Our target is a Fermi velocity of 6.316 ×10⁵ m/s for ZrRu (CsCl type), within 0.050 ×10⁵ m/s, and the setting to vary is the pressure. Each run is an RPBE calculation in ABINIT 10.8.3. Only certain settings are open to the calculations here, namely 0, 5, 10 and 20 GPa.

The first run, at 0 GPa, gives 5.799 ×10⁵ m/s. The search began at an extreme setting, and the result came out too low. That leaves settings on one side only. Trying 5 GPa next gives 6.077 ×10⁵ m/s. Drawing a straight line through the two most recent results puts the target near 9.3 GPa. We run at 10 GPa, the closest setting on offer, and get 6.330 ×10⁵ m/s. Close enough to the target of 6.316 ×10⁵ m/s, that result ends the search.